Using VASP 6.6.1 with PBEsol+SOC, we locate the pressure at which ZnSe (zinc blende) reaches a density of 5.504 g/cm³ to within 0.008 g/cm³. The available settings are limited to 0, 0.5, 1 and 2 GPa.

We start at 0 GPa and obtain 5.343 g/cm³.

We know that pressure raises the density. As the present value is too low, the search continues with 0.5 GPa and obtains 5.384 g/cm³.

The last two runs define a straight line that meets the target at about 1.96 GPa. We therefore calculate at 2 GPa, the nearest option, which gives 5.499 g/cm³.

This lies within the tolerance of the target, and the search ends here.